In search of the right biaxial strain in the (110) plane: the volume per atom of TlCl (rock salt)

The aim here is to find the biaxial strain in the (110) plane at which TlCl (rock salt) attains a volume per atom of 32.670 Å³, to within 0.070 Å³. The answer comes from calculations with AM05, run in ABINIT. Within this study, a crystal can be computed at -2, -1, 0, +1 and +2 % only.

At 0 %, the starting point, the calculation returns 33.324 Å³. It is well established that stretching a crystal usually gives it more volume. As the current result was too high, the setting -1 % was the sensible next choice, and it returned 32.975 Å³.

A straight line through the previous two results meets the target at approximately -1.9 %. Running at the nearest available setting, -2 %, gives 32.636 Å³. With this result inside the tolerance, the search is complete after three runs.